This search looks among 11 films that contain lead for an electron affinity of 5.06 eV within 0.07 eV. Each candidate is calculated in turn with rev-vdW-DF2 in VASP.

From earlier calculations, band gap is already known for each candidate:

\begin{tabular}{lrr}
\hline
candidate & film & band gap (eV) \\
\hline
PbSe(110) & 13 Å, Pb at the surface & 0.83 \\
GePbTe2(100) & 12 Å, Pb at the surface & 0.43 \\
SnPb2Se3(110) & 13 Å, Sn at the surface & 0.73 \\
Pb2BrCl3(001) & 9 Å, Br at the surface & 3.08 \\
ZnPbS2(110) & 8 Å, Zn at the surface & 0.45 \\
PbCl2(001) & 9 Å, Cl at the surface & 3.33 \\
CdPb2Se3(110) & 13 Å, Cd at the surface & 0.19 \\
PbSnS2(110) & 12 Å, Pb at the surface & 1.01 \\
PbS(110) & 8 Å, Pb at the surface & 1.25 \\
GePb2Se3(110) & 13 Å, Ge at the surface & 0.50 \\
MgSn2PbS4(110) & 12 Å, Mg at the surface & 1.05 \\
\hline
\end{tabular}

For films that contain lead, earlier results indicate that electron affinity mostly falls where band gap is larger. The search uses this to pick candidates. Starting with GePb2Se3(110), the calculation gives 4.94 eV. The value lies below the target. A candidate with a smaller band gap is needed. GePbTe2(100), at 0.43 eV, gives 3.68 eV. That is further from the target than before, so the band gap of GePbTe2(100) did not predict it well. The search continues. Since the result is too low, CdPb2Se3(110) is chosen next for its smaller band gap of 0.19 eV, and it gives 5.10 eV. The search is complete after three runs, since this crystal meets the target.